The Debye temperature of ScN (rock salt) is to be brought to 1095.6 K, within 20.0 K, by choosing the share of Sc replaced by Al. Calculations use LDA in CP2K. Only the settings 0, 25, 50, 75 and 100 % are available for calculation.

At 0 %, the first run yields 918.0 K.

A value that is too low at the end of the range leaves only one direction open. This was the case for the first run. The next run used 25 %. The calculation gave 958.9 K.

The last step went the right way but not far enough. The next run, further on at 75 %, gives 1103.3 K.

The target is met within the tolerance. The search ends with this run.